I now ask what strain along [111] under uniaxial stress brings the transverse strain of SiGe (zinc blende) to 0.45 %, allowing a tolerance of 0.04 %. To find out, I carried out a series of PET-OMAD-S calculations in UPET. Calculations are available only at the following settings: -2, -1, +1 and +2 %.

A first calculation at +1 % yields -0.17 %.

It is known that a crystal that is stretched in one direction usually shrinks across it. With the current value too low, this points me towards -2 %, where the result is 0.43 %. This lies within the tolerance of the target, so I end the search here, after two runs.